In this example, runs with PBE in VASP are made at different settings of biaxial strain in the (001) plane until the in-plane stress of WMoO6 (Fm-3m) lies within 1.0 GPa of −8.0 GPa. Calculations are available only at the following settings: -2.4, -1.2, +1.2 and +2.4 %.

Starting at +2.4 %, the calculation gives 11.8 GPa. Result so far: too high. Physical basis for the next step: more stretching needs more tensile stress. Next setting: −1.2 %, giving −7.6 GPa. Since this value is within the tolerance, no further run is needed. In total, the search took two runs.